Our goal is a crystal with a net spin moment per atom of 0.810 μB, allowing 0.060 μB either way. There are 9 films that contain iron to choose from, and each calculation, done with PBEsol in VASP, covers one of them.

For each candidate, the density of states near the Fermi level is known from earlier calculations and is shown in the table.

\begin{tabular}{lrrr}
\hline
candidate & crystal structure & film & DOS within 0.2 eV of the Fermi level (states/eV per atom) \\
\hline
FeCo3(001) & C2/c & 4.0 Å & 1.3 \\
Mn3Fe2O5(001) & – & 11 Å, Fe at the surface & 0.8 \\
SrFeCuO3(010) & Amm2 & 3.9 Å & 0.3 \\
Fe3CoNiPt(110) & P4mm & 7.5 Å & 1.0 \\
FeCo2Ge(110) & Heusler & 4.0 Å & 0.9 \\
MnFeNi(110) & I4mm & 5.2 Å & 1.2 \\
Fe2C(001) & Pnnm & 7.0 Å & 0.9 \\
Fe2SiGe(010) & Pmn2\_1 & 11.0 Å & 0.7 \\
Al2FeNi3(110) & – & 12 Å, Fe at the surface & 0.7 \\
\hline
\end{tabular}

To choose the next candidate, we use a trend from earlier results for films that contain iron: where the density of states near the Fermi level is higher, the net spin moment per atom is mostly larger too.

1. Our first calculation is for SrFeCuO3(010), and it gives a net spin moment per atom of 0.600 μB.
2. Since the result is too low, Fe2SiGe(010) comes next. Its density of states near the Fermi level of 0.7 states/eV per atom is higher. The calculation gives 0.799 μB.

This crystal meets the target, and we have found it after two runs.